The question is which biaxial strain in the (0001) plane brings the band gap of Mg2ZnO3 (P-6m2) to 2.562 eV within 0.009 eV. I calculate this with r2SCAN in VASP. I could only run the calculations at -1, -0.5, 0, +0.5 and +1 %.

At 0 %, the first result is 2.468 eV. That is too low, and from one run I cannot tell which way to go, so I make a second run at +1 %. It gives 2.386 eV. The last two runs, joined by a straight line, point to about -1.15 %. I take -1 % as the nearest setting and obtain 2.557 eV. This result is within the tolerance, which ends the search after three runs.

The following table gives every run from the steps above, listed in the order I ran them.

```
strain (%),band gap (eV)
0,2.468
1,2.386
-1,2.557
```